At which biaxial strain in the (001) plane does the density of TbCuAs2 (P4/nmm) reach 8.50 g/cm³, within 0.01 g/cm³? Calculations with PBEsol in the unnamed code are used to find out. The accessible settings are limited to -0.75, 0, +0.75 and +1.5 %.

The first run, at 0 %, gives 8.62 g/cm³.

So far the result is too high. It is known that stretching a crystal usually lowers its density. The search therefore moves to +1.5 %, which gives 8.50 g/cm³.

The target is reached at +1.5 %, which gives 8.50 g/cm³.